Goal: find one of 10 films with (001) faces that contain tellurium with a work function of 4.39 eV, within 0.03 eV. Candidates are calculated one by one with PBEsol in GPAW.

The following table gives the known mean nearest-neighbour distance of the candidates. All values are from earlier calculations.

| candidate | crystal structure | film | mean nearest-neighbour distance (Å) |
|---|---|---|---|
| Re2Te3Se(001) | – | 13 Å, Se at the surface | 2.561 |
| InTe(001) | rock salt | 15.4 Å | 3.037 |
| ReTeS(001) | F-43m | 10.0 Å | 2.449 |
| TeSe(001) | P4/mmm | 9.4 Å | 2.792 |
| RhTe2(001) | Pa-3 | 6.4 Å | 2.604 |
| CoCuTe4(001) | P2_1/c | 6.3 Å | 2.520 |
| LaTe(001) | rock salt | 6.4 Å | 3.187 |
| ReTe2(001) | Pa-3 | 6.5 Å | 2.678 |
| Re2Te3S(001) | – | 13 Å, S at the surface | 2.503 |
| PdPtTe4(001) | P2_1/c | 13.3 Å | 2.685 |

For films with (001) faces that contain tellurium, earlier results link the two properties. Those with a larger mean nearest-neighbour distance mostly have a smaller work function. The next candidate is chosen on this basis.

First we calculate Re2Te3Se(001). The work function is 4.88 eV. Too high. We pick a candidate with a larger mean nearest-neighbour distance, PdPtTe4(001) (2.685 Å). The result is 4.60 eV. A linear estimate from the last two results gives a mean nearest-neighbour distance of about 2.778 Å. The closest remaining candidate is TeSe(001), at 2.792 Å. The result is 4.39 eV. This is the one that was looked for. The search stops after three runs.